In this example, runs with TPSS in VASP are made at different settings of biaxial strain in the (10-10) plane until the mean nearest-neighbour distance of Sn2SeS (R-3m) lies within 0.0020 Å of 2.9041 Å. Only the settings -3, -2, -1 and 0 % can be computed.

We begin at -1 %, which yields 2.9262 Å. So far the value is too high. It is known that stretching a crystal usually moves its atoms apart. The search therefore moves to -2 %, with the result 2.9140 Å. The last two results, joined by a straight line, meet the target at about -2.8 %. At -3 %, the available setting closest to this, the result is 2.9028 Å. Since this value is within the tolerance, no further run is needed. In total, the search took three runs.